Aim of this series: the pressure giving Ga3As2P (P3m1) a lattice parameter a of 4.012 Å within 0.009 Å, found from runs with GFN1-xTB in tblite. Runs were possible only at 0, 2, 4 and 6 GPa.

The first run, at 0 GPa, gave 4.036 Å.

The value so far was too high. Since pressure usually shortens the lattice parameters, the next run used 2 GPa, on the side this pointed to, and gave 3.991 Å. No setting met the target of 4.012 Å. The neighbouring settings 0 GPa and 2 GPa bracketed it, but neither result was within the tolerance. The closest was 2 GPa, with 3.991 Å. A straight line between the two results reached the target at about 1.1 GPa.